### Which of the crystals of space group Cmmm that contain molybdenum has the wanted volume per atom?

The task is to find, among 11 crystals of space group Cmmm that contain molybdenum, a crystal whose volume per atom is 16.31 Å³ to within 0.20 Å³. I run PBE calculations in VASP for one candidate after another. As a guide, here is the known mean atomic mass of each candidate.

| candidate | mean atomic mass (u) |
|---|---|
| MoGeO4 | 38.76 |
| Sr4RuMoO8 | 48.25 |
| TaMo3 | 117.20 |
| MoPbO4 | 61.19 |
| ZrTaMo | 122.71 |
| MoSiO4 | 31.34 |
| NbV2MoO8 | 34.89 |
| W5Mo | 169.19 |
| TaMo5 | 110.12 |
| MoSnO4 | 46.44 |
| Mo8N5 | 64.43 |

Earlier results on crystals of space group Cmmm that contain molybdenum link a higher mean atomic mass to a larger volume per atom in most cases, and I rely on that when picking candidates.

I begin the search with ZrTaMo and obtain a volume per atom of 18.82 Å³. Too high, so the next candidate should have a lower mean atomic mass. I pick Mo8N5, with 64.43 u, which gives 11.67 Å³. A straight line through the last two results puts the target at a mean atomic mass of about 102.25 u. Of the crystals left, TaMo5 comes nearest, with 110.12 u, and it gives 16.16 Å³. This candidate is the one I wanted, found after three runs.